Adjusting share of Pb replaced by Sn to obtain a given density for Na2In3Pb3 (Pmmm)

Aim: the share of Pb replaced by Sn that brings the density of Na2In3Pb3 (Pmmm) to 6.39 g/cm³, within 0.08 g/cm³. Method: PET-OMat-S in UPET 0.3.1. The protocol allows runs at 0, 33.3, 66.7 and 100 % and at no other settings.

I start at 33.3 %. The result is 6.91 g/cm³. This is too high. With only one run, I cannot tell which way to go, so I try 100 % next. It gives 5.82 g/cm³. A straight line through the last two runs reaches the target at about 65 %. The nearest available setting is 66.7 %, which gives 6.36 g/cm³. This is close enough to 6.39 g/cm³, so no further run is needed.